Calculations with PBE in Quantum ESPRESSO are made, candidate by candidate, to find which of 11 crystals of three elements reaches a refractive index of 2.43 within 0.05. The crystal structures had been relaxed beforehand with PBEsol. The table below lists the minimum direct gap of each candidate, taken from earlier calculations.

```
candidate                  minimum direct gap (eV)
ZrGeO4 (Cmmm)                                1.460
PbTiO3 (P4mm)                                2.273
RbCdF3 (cubic perovskite)                    4.742
KMgF3 (cubic perovskite)                     7.698
TiNF (half-Heusler)                          2.360
BaTiO3 (Amm2)                                2.546
Cs2BrCl (Heusler)                            5.008
HfNF (half-Heusler)                          4.274
LiTaO3 (R3c)                                 3.846
PbTiO3 (Amm2)                                2.320
K2SiF6 (Fm-3m)                               7.603
```

A trend is known from earlier results for crystals of three elements: a larger minimum direct gap mostly goes with a lower refractive index. It is applied here to guide the choice.

1. A value of 1.45 is calculated for the first candidate, KMgF3.
2. A smaller minimum direct gap is sought because the last value is too low. The candidate HfNF (4.274 eV) is taken and gives 2.43.

This result is close enough to 2.43, and the crystal is taken as the one sought. In total, two runs were made.